### Finding a crystal with a set minimum direct gap among crystals that contain cadmium

The target is a minimum direct gap of 1.30 eV, within 0.03 eV. The candidates are 10 crystals that contain cadmium. Each run uses PBEsol in VASP on one candidate. The table shows the volume per atom for each candidate. These values were obtained in earlier calculations.

| candidate | volume per atom (Å³) |
|---|---|
| Cd3PbTe4 (R3m) | 36.893 |
| CdO2 (Pa-3) | 12.509 |
| MgZn4CdSe6 (C2) | 23.939 |
| MgCdO2 (I-42d) | 13.876 |
| MgZnCdO3 (Cmc2_1) | 13.085 |
| Zn2CdHgTe4 (Cm) | 30.987 |
| TiCdAsP (R3m) | 24.156 |
| Cd3SeS2 (Imm2) | 25.895 |
| Cd5SnSe4S2 (P3m1) | 28.249 |
| ZnCd2Te2Se (I-4m2) | 30.056 |

For crystals that contain cadmium, earlier results link volume per atom and minimum direct gap. A higher value of one mostly comes with a lower value of the other. The choice of candidates follows this.

The search starts with MgZnCdO3. The result is 0.93 eV.

This result is too low. A crystal with a smaller volume per atom is therefore next. This is CdO2, with a volume per atom of 12.509 Å³. It gives 1.29 eV.

This value is close enough to the target. No further crystal is checked.